The pressure at which the mean nearest-neighbour distance of ZrTi3Nb2N6 (P3m1) reaches 2.133 Å within 0.002 Å is sought. It is determined by PET-OMAD-S calculations with UPET. Runs are restricted to 0, 4, 8 and 12 GPa, and no other settings can be used.

Starting at 0 GPa, the result is 2.139 Å. It is known that pressure usually brings the atoms closer together. With the current value too high, 8 GPa was therefore chosen next, and 2.119 Å was obtained.

A straight line through the last two runs reaches the target at about 2.4 GPa. The nearest available setting is 4 GPa, which gives 2.129 Å. The search ends without a match. The results for 0 GPa and 4 GPa, which are adjacent settings, bracket 2.133 Å, yet both fall outside the tolerance. 4 GPa comes closest, at 2.129 Å. Linear interpolation places the target at roughly 2.4 GPa.